Tuning the mean nearest-neighbour distance of BP (wurtzite) by biaxial strain in the (11-20) plane

The question was at which biaxial strain in the (11-20) plane the mean nearest-neighbour distance of BP (wurtzite) reached 1.916 Å, within 0.003 Å. I answered it with calculations using WC in GPAW. Only the settings -3.6, -2.4, -1.2 and 0 % were available for runs, so I could not check anything in between.

I started at -3.6 %, which gave 1.900 Å. Since stretching a crystal usually moves its atoms apart and the current value was too low, the next run went to -2.4 %. That run gave 1.917 Å. That matched the target of 1.916 Å within the tolerance, so I stopped.